Selection of a crystal by band gap from crystals that contain lanthanum

Target: a band gap of 4.0 eV, within 0.1 eV, among 8 crystals that contain lanthanum. Each candidate is calculated in turn with PW91 in Quantum ESPRESSO 7.5. Structural relaxation preceded these calculations and was done with PBEsol. Known values of the mean atomic mass for the candidates:

```
candidate	mean atomic mass (u)
La2Al3Ga3Pd2Pt2 (P-3m1)	97.58
LaScO3 (P6_3/mmc)	46.37
La2HgSi2Pb (Imm2)	123.63
La2Al3Ga3Pd4 (P6/mmm)	82.80
La4S3O3 (P2/m)	69.98
La2Zr2O7 (Fd-3m)	52.02
La2SO2 (P-3m1)	68.38
La2MgBiO6 (R-3)	60.71
```

Earlier results for crystals that contain lanthanum show that those with a higher mean atomic mass mostly have a smaller band gap, which guides the choice. The band gap of La2HgSi2Pb, the first candidate, comes out as 0.0 eV. The value is below the target. A candidate with a lower mean atomic mass, La2SO2 at 68.38 u, gives 3.1 eV. A straight line through the last two points meets the target at a mean atomic mass of about 52.34 u, so La2Zr2O7 (52.02 u) is next. It gives 4.0 eV. The result is within tolerance, and the search ends with this crystal after three runs.